**On finding a specified heat capacity at 300 K among crystals that contain hafnium**

The question is which of 12 crystals that contain hafnium has a heat capacity at 300 K of 19.19 J/(K·mol of atoms), within 0.30 J/(K·mol of atoms). The heat capacity at 300 K is calculated for one candidate at a time with PBEsol in VASP 6.6.1.

Earlier calculations provide the volume per atom for all candidates. These values are collected below.

\begin{tabular}{lrr}
\hline
candidate & structure & volume per atom (Å³) \\
\hline
Sc3HfB8 & P6/mmm & 9.806 \\
Hf3TiN4 & P4/mmm & 10.914 \\
HfPdPb & half-Heusler & 21.451 \\
Hf3NbC4 & Pm-3m & 11.866 \\
HfSe & WC type & 18.745 \\
HfTaNbC3 & I4mm & 11.346 \\
Hf3TiB8 & P6/mmm & 9.431 \\
Hf2Hg & I4/mmm & 20.939 \\
Mg2HfB6 & R-3m & 9.599 \\
HfFeSi & Pnma & 14.110 \\
LiHfPd2 & Heusler & 15.586 \\
MgHf2B6 & R-3m & 9.693 \\
\hline
\end{tabular}

Earlier results for crystals that contain hafnium show that those with a larger volume per atom mostly have a higher heat capacity at 300 K. This guides the choice of the next candidate.

The search begins with HfSe. Its heat capacity at 300 K is 23.87 J/(K·mol of atoms).

Too high a result calls for a smaller volume per atom. The candidate Hf3NbC4, at 11.866 Å³, gives 19.01 J/(K·mol of atoms).

The crystal thus meets the target of 19.19 J/(K·mol of atoms), and no further candidate is examined.